### Which biaxial strain in its plane gives HfTeSe (single layer) the mean nearest-neighbour distance we want?

The task is to find the biaxial strain in its plane at which HfTeSe (single layer) has a mean nearest-neighbour distance of 2.771 Å, within 0.002 Å, using PBE calculations in Quantum ESPRESSO 7.5. Here the choice is restricted: a run can be set up at 0, +1.2, +2.4 and +4.8 %, but nowhere else.

Starting at +1.2 %, the calculation gives 2.765 Å.

The result so far is too low, and physics points the way: stretching a crystal usually moves its atoms apart. Moving accordingly to +4.8 % gives 2.795 Å.

A straight line through the last two runs reaches the target at about +1.9 %. The nearest available setting is +2.4 %, which gives 2.775 Å.

The search ends without a match. The settings +1.2 % and +2.4 % are neighbours, and the target of 2.771 Å lies between their results, yet neither comes within the tolerance. The closer of the two is +2.4 %, with 2.775 Å, and a straight line between the two results reaches the target at about +1.9 %.